For LaTe (rock salt), we looked for the pressure at which the density was 6.97 g/cm³, give or take 0.02 g/cm³. We ran MACE-MPA-0 in MACE at one setting after another. We restricted ourselves to 0, 1.5, 3 and 4.5 GPa, because no calculations could be carried out at any other setting.

We began with a run at 0 GPa, which gave 6.49 g/cm³. At this point the value was too low. We knew that pressure raises the density, so we chose 1.5 GPa as the next setting, on the side that this pointed to. It gave 6.66 g/cm³.

The last two runs defined a straight line, which met the target at about 4.2 GPa. We chose 4.5 GPa as the nearest setting, and it gave 6.96 g/cm³. This was within the tolerance, so the search stopped here.